This search looks for the share of Te replaced by Se that gives Bi2Sb2Te5S (Pm) a lattice parameter b of 4.092 Å, within 0.010 Å. Each run is a calculation with PBE+D3(BJ) in VASP. Runs were possible at a fixed set of values, namely 0, 40, 60, 80 and 100 %.

At 100 %, the first calculation yields 4.054 Å. Starting at one end of the range gave a value below the target. The search can now only go in one direction. It continues with 60 %. The result there is 4.140 Å.

A linear estimate from the last two runs puts the target near 82 %. We run at 80 %, the nearest setting. The result is 4.096 Å. It lies within the tolerance of the target. No further run is needed.